### Finding the biaxial strain in the (100) plane at which GaInSe2 (I4/mcm) has the desired volume per atom

At what biaxial strain in the (100) plane does the volume per atom of GaInSe2 (I4/mcm) reach 24.6 Å³, within 0.1 Å³? This is determined by calculations with PET-OMAD-S in UPET. The available settings are limited to -4.5, -3, -1.5 and 0 %, and no runs can be made at other values.

A first run is made at -4.5 %. It gives 23.4 Å³. It is known that stretching a crystal usually gives it more volume. With the current value too low, this points to -3 % as the next setting, which gives 23.7 Å³.

The direction was correct but the distance insufficient, so 0 % is tried next. It yields 24.6 Å³. This is within the tolerance, and the search ends here.